The task is to find which of 9 crystals with the antifluorite structure comes to a longitudinal speed of sound of 5.91 km/s, allowing 0.10 km/s. The candidates are calculated with CHGNet 0.3.0 in the chgnet package, one at a time. Each candidate's mean atomic mass is known in advance and appears in the table below.

| candidate | mean atomic mass (u) |
|---|---|
| Al2Au | 83.64 |
| Rb2Se | 83.30 |
| Mg2Sn | 55.77 |
| Mg2Si | 25.56 |
| Mg2Cu | 37.39 |
| Mg2Pb | 85.27 |
| Rb2Te | 99.51 |
| Rb2S | 67.67 |
| Mg2Ge | 40.41 |

For crystals with the antifluorite structure, previous calculations suggest that a higher mean atomic mass usually goes together with a smaller value of the longitudinal speed of sound. The search made use of this trend.

Al2Au is calculated first, with a result of 3.86 km/s. This is too low, so the next candidate has a lower mean atomic mass: Mg2Ge, with 40.41 u. It gives 5.27 km/s. The result lies below the target, so Mg2Si is tried next, as its mean atomic mass is lower (25.56 u). It gives 5.85 km/s. This result is close enough to the target of 5.91 km/s, so the search ends with this crystal after three runs.